# Crystals of space group I-43d with a prescribed formation energy

Among 8 crystals of space group I-43d, one with a formation energy of -0.88 eV/atom, within 0.05 eV/atom, is sought. Candidates are calculated one at a time with PBE in CP2K 2026.2. Earlier calculations give the volume per atom of each candidate, as listed in the table below.

| candidate | volume per atom (Å³) |
|---|---|
| Sn3N4 | 15.4 |
| Sr4Pb3 | 40.2 |
| Si3P4 | 18.9 |
| Sr4Sn3 | 38.2 |
| Sr4Bi3 | 39.0 |
| Si3Sb4 | 27.7 |
| Sr4As3 | 31.2 |
| Si3As4 | 21.8 |

Since earlier results for crystals of space group I-43d mostly pair a larger volume per atom with a lower formation energy, the search is steered accordingly. First, Sn3N4 is calculated, giving 0.45 eV/atom. Since the result lies above the target, the next candidate should have a larger volume per atom. The choice is Sr4Bi3 (39.0 Å³), giving -0.89 eV/atom. The crystal sought is thus found, its value meeting the target of -0.88 eV/atom within the tolerance.